## Crystals of space group P-4m2: selection by degree of spin polarisation near the Fermi level

Which of 11 crystals of space group P-4m2 has a degree of spin polarisation near the Fermi level of 95.6 %, within 2.0 %? Candidates are calculated one by one with LDA in VASP.

For each candidate, mean nearest-neighbour distance is already known from earlier calculations:

```
candidate   mean nearest-neighbour distance (Å)
TiTaO4                                   1.9715
FePd3Pt4                                 2.6836
RbInCuN2                                 2.2947
CoNi3PdPt3                               2.5325
FeCoNi3Pt3                               2.5354
FeNi3Pt4                                 2.6042
RbYCuN2                                  2.3425
La2CoAuSb4                               2.9134
HfVO4                                    1.9685
Co3Ni3Pt2                                2.5159
TiNbO4                                   1.9584
```

For crystals of space group P-4m2, a larger mean nearest-neighbour distance has mostly gone with a lower degree of spin polarisation near the Fermi level in earlier results. That trend steers the selection. The first crystal calculated is FeNi3Pt4, with a degree of spin polarisation near the Fermi level of 25.2 %. This lies below the target. A crystal with a smaller mean nearest-neighbour distance is tried next: HfVO4, at 1.9685 Å. The result is 96.2 %. This crystal is the one the search was looking for.